Among 11 crystals of space group Fm-3m that contain oxygen, one is sought whose elastic constant C44 lies within 2 GPa of 61 GPa. Candidates are calculated one after the other, using MACE-MPA-0+D3(BJ) in MACE 0.3.16.

Earlier calculations provide these values of the formation energy:

```
candidate,formation energy (eV/atom)
Ba2BiSbO6,-2.29
Sr2HfPbO6,-2.74
RbLiTa2O6,-2.76
Ba2ZrPbO6,-2.71
Na2TaNbO6,-2.71
BaSrHf2O6,-3.61
BaTi2PbO6,-2.92
SrTi2PbO6,-2.95
Ba2ZrTiO6,-3.39
Ba2TiSiO6,-3.08
Sr2TiPbO6,-2.61
```

Within crystals of space group Fm-3m that contain oxygen, the elastic constant C44 is mostly lower where the formation energy is higher. Earlier results show this trend. It guides which candidate comes next. First candidate: SrTi2PbO6, with an elastic constant C44 of 105 GPa. This is too high. A crystal with a higher formation energy is next: Sr2TiPbO6, with -2.61 eV/atom. It gives 61 GPa. This crystal is the one sought. The search ends.